### Screening films with (10-11) faces by surface energy

The aim was to find, among 15 films with (10-11) faces, one whose surface energy is 2.00 J/m² to within 0.06 J/m², calculating candidates one after another with PBE in VASP. The mean nearest-neighbour distance of every candidate is available from earlier calculations and is collected here.

```json
[
  {"candidate": "MgAl2C2(10-11)", "crystal structure": "P-3m1", "film": "7.9 Å", "mean nearest-neighbour distance (Å)": 2.08},
  {"candidate": "In2Sb3(10-11)", "crystal structure": "P-3m1", "film": "14.3 Å", "mean nearest-neighbour distance (Å)": 3.01},
  {"candidate": "ZnSnO3(10-11)", "crystal structure": "R-3", "film": "8.8 Å", "mean nearest-neighbour distance (Å)": 2.01},
  {"candidate": "GeBi2Te2S2(10-11)", "crystal structure": "R-3m", "film": "10.6 Å", "mean nearest-neighbour distance (Å)": 2.71},
  {"candidate": "Al4Ni(10-11)", "crystal structure": "R-3m", "film": "4.9 Å", "mean nearest-neighbour distance (Å)": 2.48},
  {"candidate": "Ni3S2(10-11)", "crystal structure": "R32", "film": "4.1 Å", "mean nearest-neighbour distance (Å)": 2.21},
  {"candidate": "Sn4P3(10-11)", "crystal structure": "R-3m", "film": "10.4 Å", "mean nearest-neighbour distance (Å)": 2.66},
  {"candidate": "Te(10-11)", "crystal structure": "P3_121", "film": "14.8 Å", "mean nearest-neighbour distance (Å)": 2.80},
  {"candidate": "Mg(10-11)", "crystal structure": "R-3m", "film": "11.0 Å", "mean nearest-neighbour distance (Å)": 3.14},
  {"candidate": "BaCd2P2(10-11)", "crystal structure": "P-3m1", "film": "6.9 Å", "mean nearest-neighbour distance (Å)": 2.74},
  {"candidate": "AlGaO3(10-11)", "crystal structure": "R-3", "film": "4.1 Å", "mean nearest-neighbour distance (Å)": 1.85},
  {"candidate": "Al3Cu2(10-11)", "crystal structure": "R-3m", "film": "4.9 Å", "mean nearest-neighbour distance (Å)": 2.47},
  {"candidate": "Al2O3(10-11)", "crystal structure": "R-3c", "film": "7.9 Å", "mean nearest-neighbour distance (Å)": 1.78},
  {"candidate": "In2O3(10-11)", "crystal structure": "R-3c", "film": "6.9 Å", "mean nearest-neighbour distance (Å)": 2.13},
  {"candidate": "In2S3(10-11)", "crystal structure": "R-3c", "film": "8.2 Å", "mean nearest-neighbour distance (Å)": 2.57}
]
```

Among films with (10-11) faces, a larger mean nearest-neighbour distance has mostly gone with a lower surface energy in earlier results, and this guides which candidate to try. The search began with Ni3S2(10-11), with a result of 0.72 J/m². The value is below the target, and the next candidate therefore has a smaller mean nearest-neighbour distance. For Al2O3(10-11), with 1.78 Å, the result is 1.97 J/m². That is close enough to the target, 2.00 J/m², and the search ends with this crystal after two runs.